# Tuning the volume per atom of Ta (bcc) by share of Ta replaced by W

The share of Ta replaced by W is sought at which the volume per atom of Ta (bcc) comes to 17.584 Å³, within 0.100 Å³. The volume per atom is calculated with EAM in LAMMPS. The admissible settings are 0, 25, 50, 75 and 100 %, and no others.

The first run is at 50 % and gives 16.772 Å³. The value is too low. One run does not give the direction, so a second run follows at 0 %: 18.010 Å³.

A straight line through the last two runs reaches the target at about 17 %. The nearest available setting is 25 %, which gives 17.339 Å³. Between 0 % and 25 % there is no further setting, and the target of 17.584 Å³ lies between their results. Neither result is within the tolerance. The best available is 25 %, which gives 17.339 Å³. Interpolating linearly gives an estimate of about 16 % for the target.